### Finding the biaxial strain in the (0001) plane that gives WTe2 (P6_3/mmc) a chosen minimum direct gap

The question is at which biaxial strain in the (0001) plane the minimum direct gap of WTe2 (P6_3/mmc) reaches 1.082 eV, within 0.020 eV. We answer it with PBE calculations in CP2K. Before these calculations, all structures were relaxed with rev-vdW-DF2. The runs can only be carried out at the following settings: -1.5, -0.75, 0, +0.75 and +1.5 %.

Run 1 is made at 0 %. Result: 1.004 eV.

That is too low. With one run we cannot tell which way to go, so a second run is made at +1.5 %. It gives 0.862 eV.

From a linear estimate through the two most recent runs, the target should lie at about −0.82 %. The next run is at −0.75 %, the nearest available setting, and gives 1.086 eV.

Since this value is within the tolerance, we stop here, after three runs.